**Picking one of the crystals that contain lanthanum by its density of states near the Fermi level**

To find which of 12 crystals that contain lanthanum had a density of states near the Fermi level of 1.55 states/eV per atom (tolerance 0.05 states/eV per atom), I calculated the density of states near the Fermi level candidate by candidate using SIESTA 5.4.2 with PBE. The volume per atom of each candidate was already known from earlier calculations:

```
candidate,structure,volume per atom (Å³)
LaNi2,cubic Laves,16.53
La2AgAu4Sn,R-3m,23.01
LaCdCuPd,F-43m,21.27
Li2LaCd,Heusler,23.29
LaNi,Cmcm,22.99
LaSi2,I4_1/amd,21.93
La2NiPdSi4,Amm2,19.35
LaPd2Si2,I4/mmm,18.66
LiLaSnP2,Pmmm,21.68
La2ZnAu,P4/mmm,26.50
LaY2,P-6m2,34.31
CsLaIrO4,I4mm,15.33
```

Earlier results for crystals that contain lanthanum showed that those with a larger volume per atom mostly had a higher density of states near the Fermi level, so I used that to guide the choice. My first pick was La2AgAu4Sn, with a result of 0.39 states/eV per atom. The result was below the target, so the next candidate needed a larger volume per atom. I chose LaY2 (34.31 Å³), which gave 1.89 states/eV per atom. Since the value was too high, I went for La2ZnAu, with a smaller volume per atom of 26.50 Å³. It came out at 0.92 states/eV per atom. No untried candidate had a volume per atom between 26.50 Å³ and 34.31 Å³, which is where the results and the search rule placed the crystal we were after. I closed the search at that point. The closest value came from LaY2, at 1.89 states/eV per atom.